The question is at which pressure the mean nearest-neighbour distance of Co2Ir (CdI2 type) reaches 2.458 Å, within 0.003 Å. Calculations with PBEsol in VASP answer it. Calculations are available only at 0, 5, 10 and 20 GPa.

At 0 GPa, the first run gives 2.474 Å. At this point the value is too high. The relevant fact is that pressure usually brings the atoms closer together. This points to 10 GPa as the next setting. The run gives 2.443 Å. By a linear estimate, the target lies at about 5.2 GPa. We take the nearest available setting, 5 GPa. The result is 2.458 Å. That meets the target of 2.458 Å. No further runs are needed.